# Strain along [1-100] under uniaxial stress needed for a given uniaxial stress of Li7TaO6 (R3)

The question is at which strain along [1-100] under uniaxial stress the uniaxial stress of Li7TaO6 (R3) reaches -0.956 GPa, within 0.200 GPa. Calculations with PET-OMat-S in UPET 0.3.1 answer it. Runs are available only at -1.5, -0.75, +0.75 and +1.5 %.

Starting at -1.5 %, the calculation gives -1.970 GPa. The last result was too low. The next setting was chosen on the side indicated by a known effect. That effect is that more stretching needs more tensile stress. With -0.75 %, the value is -0.973 GPa. The target of -0.956 GPa is reached within the tolerance. The search ends here after two runs.